To find a volume per atom of 17.43 Å³, within 0.50 Å³, among 16 crystals that contain gallium, I ran SevenNet-l3i5 calculations in SevenNet 0.13.0 for one candidate after another.

Each candidate's mean atomic mass, which was available beforehand, is given below.

| candidate | mean atomic mass (u) |
|---|---|
| VGaC2 (P3m1) | 36 |
| AlGaCu6 (Pmm2) | 60 |
| GaInS2 (I222) | 62 |
| Ga3In5P8 (C2) | 64 |
| Ga2InP3 (P6_3mc) | 58 |
| TaGaGeC (R3m) | 84 |
| ScGaN2 (Pmc2_1) | 36 |
| Ga2CdO4 (spinel) | 45 |
| Al3GaSb4 (P-43m) | 80 |
| Sc3GaN4 (P-6m2) | 33 |
| Y2VGaO7 (Cm) | 37 |
| NaAlGa (P4/nmm) | 40 |
| Ga2Fe3Co3 (R-3m) | 60 |
| Ga2InAsP2 (Cm) | 65 |
| GaNiCuPd (F-43m) | 75 |
| AlGa2In2As2P3 (Cm) | 64 |

As a guide, earlier results for crystals that contain gallium suggest that a higher mean atomic mass usually goes with a larger volume per atom, and candidates are chosen on that basis.

The first candidate is GaNiCuPd, with a calculated volume per atom of 13.08 Å³. Too low, so TaGaGeC was next, as its mean atomic mass of 84 u is higher. The result was 17.23 Å³. With this result, the crystal sought has been found, after two runs.